For LuScTa2O8 (P2), we look for the biaxial strain in the (001) plane that gives a density of 8.10 g/cm³ within 0.01 g/cm³, using PBE calculations in CP2K 2026.2. We restrict the calculations to the settings -2.25, -1.5, -0.75 and 0 %, since the setup admits no others.

We start at 0 % and obtain 8.04 g/cm³. The current value is too low. Since stretching a crystal usually lowers its density, the search moves to -1.5 %, which gives 8.18 g/cm³.

The last two runs define a line that meets the target at roughly -0.64 %. We take the nearest setting, -0.75 %, and get 8.11 g/cm³. This is close enough to the target of 8.10 g/cm³, and the protocol ends after three runs.